# Searching crystals that contain gallium for a given volume per atom

To find which of 11 crystals that contain gallium reaches a volume per atom of 20.57 Å³ (within 0.40 Å³), I ran PBE in VASP on one candidate after another. I started from the mean atomic mass, which is known for all candidates:

```
candidate,mean atomic mass (u)
Ga2GeO5 (Cmcm),37
GaP (I-4m2),50
Ga4AsN3 (Pm-3m),49
Dy3GaS2 (P-6m2),104
Ga6GeTe (P-6m2),77
HfGa2As2 (P-6m2),94
ZrGa2Se2 (P6/mmm),78
Dy3GaS2 (Cmmm),104
Zn2Ga (I4/mmm),67
Ga2As5 (R-3m),73
Ga3O4 (P-43m),39
```

Earlier results for crystals that contain gallium suggest that the volume per atom is mostly larger when the mean atomic mass is higher. That guided my choice. First I calculated HfGa2As2 and got 21.58 Å³. This is too high, so a crystal with a lower mean atomic mass is next: Ga6GeTe, with 77 u. It gives 22.48 Å³. That result for Ga6GeTe goes against the trend, so the mean atomic mass alone doesn't decide it. I continued from this point. With the value too high, the next candidate is Ga2As5, with a lower mean atomic mass (73 u). It yields 20.67 Å³. So this is the crystal I was looking for.